### Finding the biaxial strain in the (0001) plane that gives SnSe2 (CdI2 type) a wanted in-plane stress

We want the in-plane stress of SnSe2 (CdI2 type) to come to −1.22 GPa, within 0.20 GPa, by changing the biaxial strain in the (0001) plane. Calculations with PBE+D3(BJ) in GPAW show when it does. Only the settings -2, -1, +1 and +2 % are available for runs.

We start at +2 % and get 2.00 GPa.

Because more stretching needs more tensile stress, a value that is too high points to −1 %. That run gives −1.18 GPa. This meets the target within the tolerance, and the search ends.